The search covers 13 crystals that contain vanadium. Sought: a formation energy of −2.713 eV/atom within 0.100 eV/atom, calculated with PBE in CP2K, one candidate per run.

Candidates with their known mean atomic mass:

```
candidate     structure  mean atomic mass (u)
YV2BiO8             I-4                  44.0
TiVO4              Imm2                  27.1
HfVN2              Pmmn                  64.4
ZrTi2VSi2Ge2       Pmmm                  54.9
HfTi2V2N5           R3m                  44.6
NbVCO              P3m1                  43.0
TaVRe2             P2/m                 151.1
VWSi2Ge2           Cmmm                  72.7
TiTa2VC4           C2/m                  63.6
V2SiGe             Pmmm                  50.6
Zr3VCN3            Amm2                  47.3
TiVO4              Cmmm                  27.1
Li2ScVRh4          R-3m                  65.2
```

Earlier results for crystals that contain vanadium show that a higher mean atomic mass mostly goes with a higher formation energy. This guides the choice of the next candidate. First run on ZrTi2VSi2Ge2: −0.415 eV/atom. A lower mean atomic mass should lower the result. Candidate TiVO4 (Cmmm) (27.1 u) gives −2.650 eV/atom. The target was −2.713 eV/atom, and this crystal meets it. Search stopped after two runs.